Target: a density of 0.81 g/cm³ within 0.20 g/cm³, among 10 crystals of space group P6/mmm. Each candidate is calculated in turn with r2SCAN in the unnamed code. Known mean atomic mass of each candidate:

```
candidate  mean atomic mass (u)
Cd2S                       85.6
LaCd3Co2                   99.0
CdO2                       48.1
Zr2B                       64.4
Nb                         92.9
W                         183.8
Ni2Si                      48.5
K                          39.1
Lu                        175.0
ZrSi2                      49.1
```

Earlier results for crystals of space group P6/mmm show that a higher mean atomic mass mostly goes with a higher density. This guides the choice of candidates.

CdO2 first. Its density comes out as 7.16 g/cm³. The value is above the target, so the next candidate has a lower mean atomic mass. This is K (39.1 u), which gives 0.85 g/cm³. Match found after two runs: this crystal meets 0.81 g/cm³ within tolerance.